We now ask at which biaxial strain in the (11-20) plane the volume per atom of GaAl3As4 (P-3m1) reaches 17.76 Å³, to within 0.03 Å³, and we answer this with calculations using PBEsol in GPAW 26.7.0. The calculations, however, can be carried out only at -3.6, -2.4, -1.2 and 0 %, so any answer has to come from among these settings.

Our first run is made at 0 % and returns 18.37 Å³.

We know that stretching a crystal usually gives it more volume. With the current value too high, this points us toward -2.4 %, and the run there gives 17.96 Å³.

If we draw a straight line through the last two results, it meets the target at roughly -3.6 %. We therefore run at -3.6 %, the closest setting available, and obtain 17.78 Å³.

This meets the target of 17.76 Å³ within the tolerance, which brings the search to an end.